### The biaxial strain in the (0001) plane required for a prescribed in-plane stress in GaBS2 (P-6m2)

For GaBS2 (P-6m2), I determine with rev-vdW-DF2 calculations in VASP 6.6.1 the biaxial strain in the (0001) plane at which the in-plane stress comes to −2.710 GPa within 0.500 GPa. For this question I was limited to -2.4, -1.2, +1.2 and +2.4 %.

I start at +1.2 % and obtain 2.409 GPa. At this point my result was too high. It is known that more stretching needs more tensile stress, so the next setting I chose was −2.4 %, and it yielded −5.696 GPa. A linear estimate from the last two points gives about −1.1 %. I therefore run at −1.2 %, the nearest available setting, and get −2.694 GPa. This is close enough to −2.710 GPa to meet the tolerance, and I stopped there.